Strain along [010] under uniaxial stress needed to reach a target minimum direct gap in HfO2 (Pca2_1)

The task is to find the strain along [010] under uniaxial stress at which HfO2 (Pca2_1) has a minimum direct gap of 5.166 eV, to within 0.006 eV. The calculations use r2SCAN in VASP 6.6.1. For this question, results exist at -3, -2, -1 and 0 % only.

The first run, at −1 %, gives 5.133 eV.

That lies too low. To learn which way the value moves, a second run is made at −3 %. It gives 5.034 eV.

A straight line through the last two runs reaches the target at about −0.3 %. The nearest available setting is 0 %, which gives 5.164 eV.

The value is within the tolerance, which completes the search after three runs.